Among 8 crystals that contain cadmium, the one with an effective electron mass of 0.115 mₑ, within 0.005 mₑ, is sought. Candidates are calculated one after another with PBE+D3(BJ), using GPAW 26.7.0. Before these calculations, the structures had been relaxed with r2SCAN. Values of band gap from earlier calculations are available for all candidates and are given below.

```json
[
  {"candidate": "Mg3Zn3Cd2Te8", "structure": "Cmm2", "band gap (eV)": 1.4},
  {"candidate": "CdSnO3", "structure": "Pnma", "band gap (eV)": 1.0},
  {"candidate": "Cd4TeSe2S", "structure": "Cm", "band gap (eV)": 0.3},
  {"candidate": "CaMg2CdSe4", "structure": "Cm", "band gap (eV)": 2.0},
  {"candidate": "Mg3Zn3Cd2Se8", "structure": "Cmm2", "band gap (eV)": 1.5},
  {"candidate": "ZnCdSi2O6", "structure": "R3", "band gap (eV)": 2.9},
  {"candidate": "ZnCd6HgSe8", "structure": "P1", "band gap (eV)": 0.4},
  {"candidate": "Mg3Zn3Cd2S8", "structure": "Cmm2", "band gap (eV)": 2.2}
]
```

For crystals that contain cadmium, a larger band gap has in earlier results usually been accompanied by a larger effective electron mass. The next candidate was selected accordingly.

The search begins with Cd4TeSe2S, which gives 0.063 mₑ.

The value falls short of the target. The next candidate therefore has a larger band gap: ZnCd6HgSe8, at 0.4 eV, which gives 0.049 mₑ.

The result for ZnCd6HgSe8 moved away from the target, contrary to the rule of thumb, so the band gap does not alone determine the outcome. The search continues. To raise the result, a candidate with a larger band gap is selected: Mg3Zn3Cd2Te8 (1.4 eV), giving 0.115 mₑ.

As the result lies within the tolerance, the search ended with this crystal.